We look for a crystal among 14 zinc-doped crystals with a substitution energy of 3.2 eV, to within 0.2 eV. Each run covers one candidate, with r2SCAN in the unnamed plane-wave code.

The table lists the distance to the site's neighbours of each candidate as obtained in earlier calculations.

\begin{tabular}{lrrr}
\hline
candidate & crystal structure & defect & mean distance to neighbours (Å) \\
\hline
GeTe & R3m & Zn-doped, cell of 32 atoms & 3.2218 \\
LiAlO2 & P4\_12\_12 & Zn-doped, cell of 32 atoms & 2.0976 \\
SrCuAs & P6\_3/mmc & Zn-doped, cell of 24 atoms & 2.4739 \\
Ga2Ag2TeSe3 & Fmm2 & Zn-doped, cell of 32 atoms & 2.5049 \\
Cd2TeSe & P3m1 & Zn-doped, cell of 32 atoms & 2.6076 \\
AlCuPt2 & P4/mmm & Zn-doped, cell of 32 atoms & 2.7087 \\
GaInSe3 & R32 & Zn-doped, cell of 30 atoms & 2.6738 \\
TaInO4 & P2/c & Zn-doped, cell of 24 atoms & 2.1183 \\
La2GaIn & P4/mmm & Zn-doped, cell of 32 atoms & 3.2903 \\
Al4Ga3P7 & R3m & Zn-doped, cell of 42 atoms & 2.3655 \\
SiC & P3m1 & Zn-doped, cell of 40 atoms & 2.0441 \\
Ti6AlInC2 & P4/mmm & Zn-doped, cell of 40 atoms & 2.9238 \\
Al2O3 & Pbcn & Zn-doped, cell of 40 atoms & 2.0424 \\
LiCl & rock salt & Zn-doped, cell of 54 atoms & 2.6977 \\
\hline
\end{tabular}

The choice is guided by earlier results for zinc-doped crystals: there, a larger distance to the site's neighbours mostly means a lower substitution energy.

Zn-doped Ti6AlInC2 comes first and gives 0.5 eV.

Since the value is too low, we pick Zn-doped Al4Ga3P7, whose distance to the site's neighbours is smaller at 2.3655 Å. The result is 1.2 eV.

The result is below the target, so the next candidate has a smaller distance to the site's neighbours. Zn-doped Al2O3, at 2.0424 Å, gives 6.1 eV.

A linear estimate from the last two results places the target near a distance to the site's neighbours of 2.2336 Å. The closest remaining candidate is Zn-doped TaInO4, at 2.1183 Å, which gives 3.1 eV.

That matches the target of 3.2 eV, so this crystal is the one sought. The search ends after four runs.